It is to be determined which of 11 crystals that contain boron reaches a Fermi velocity of 6.4 ×10⁵ m/s, with a tolerance of 0.2 ×10⁵ m/s. The calculations are run one candidate at a time in GPAW, with LDA. The crystal structures had been relaxed with r2SCAN before these calculations.

The table below gives the known mean atomic mass of every candidate.

| candidate | structure | mean atomic mass (u) |
|---|---|---|
| ZrBeB | P-6m2 | 37.0 |
| InBSbAs | Pmm2 | 80.6 |
| B2PN | P-3m1 | 16.7 |
| TaB2 | P6/mmm | 67.5 |
| BP | NiAs type | 20.9 |
| MgB2 | P6/mmm | 15.3 |
| InBSb2 | P3m1 | 92.3 |
| BP | rock salt | 20.9 |
| MoB2 | P6/mmm | 39.2 |
| InBSb2 | C222 | 92.3 |
| AlBSbAs | R3m | 58.6 |

Earlier results for crystals that contain boron show that those with a higher mean atomic mass mostly have a lower Fermi velocity. This was used to guide the choice of candidates.

First, BP (rock salt) is tried, giving 10.9 ×10⁵ m/s.

Too high a value is found, so the search moves to a higher mean atomic mass. For TaB2, with 67.5 u, 9.1 ×10⁵ m/s is obtained.

With the result above the target, InBSb2 (P3m1) is calculated next, as its mean atomic mass of 92.3 u is higher. This yields 4.5 ×10⁵ m/s.

Fitting a straight line to the last two results gives a mean atomic mass of about 82.1 u. So InBSbAs is next, at 80.6 u. Its result is 6.4 ×10⁵ m/s.

With this, the sought crystal is found, and no further candidates were calculated.